Problem: find the strain along [11-20] under uniaxial stress for which the volume per atom of Li2TaNbO6 (R3) is 10.489 Å³, within 0.010 Å³. Method: calculations with PET-OMat-S+D3(BJ), carried out in UPET. We are restricted to runs at -2.4, -1.2, 0, +1.2 and +2.4 %.

Starting at +1.2 %, we obtain 10.699 Å³. It is known that stretching a crystal usually gives it more volume. Since the value so far is too high, this points the search toward 0 %, and that setting gives 10.627 Å³. A linear estimate based on the last two runs gives about -2.3 %. Running at the nearest setting, -2.4 %, yields 10.494 Å³. No more runs are needed, since this result is within the tolerance of the target.